Tuning the density of BAs (wurtzite) by share of As replaced by P

We look for the share of As replaced by P at which the density of BAs (wurtzite) reaches 5.246 g/cm³, within 0.100 g/cm³, using HISS in the unnamed plane-wave code. Runs can only be done at 0, 25, 50, 75 and 100 %.

At 50 %, the first result is 4.270 g/cm³.
Too low so far. To find the right direction, a second run at 0 % is made, giving 5.315 g/cm³.
The target of 5.246 g/cm³ is thus met within the tolerance after two runs.